# Controlling the density of SnPb4Se3S2 (R-3m) with the biaxial strain in the (0001) plane

To find the biaxial strain in the (0001) plane at which SnPb4Se3S2 (R-3m) has a density of 7.79 g/cm³ (within 0.01 g/cm³), I ran PBEsol calculations in VASP 6.6.1. The set of possible settings is fixed: -2, -1, 0, +1 and +2 %.

A first calculation at 0 % returns 7.71 g/cm³.

So far the value is too low. The next setting follows from the fact that stretching a crystal usually lowers its density, which points to -2 %. Its result is 7.86 g/cm³.

A linear estimate from the last two points puts the target near -1.1 %. The closest setting that can be run is -1 %, and it gives 7.78 g/cm³.

That meets the target within the tolerance, and the search ends there.